Using LAMMPS 22 Jul 2025 with MEAM, we search for the biaxial strain in the (001) plane at which the density of Pt5Mo (Cm) comes to 19.68 g/cm³ within 0.02 g/cm³. Runs can be carried out at 0, +1, +2 and +3 % but not in between or beyond these settings.

A first calculation at 0 % yields 19.84 g/cm³. So far the value is too high. Since stretching a crystal usually lowers its density, the next run moves to the side that this points to, with +1 %, and gives 19.68 g/cm³. This meets the tolerance, and the search ends here, having taken two runs in total.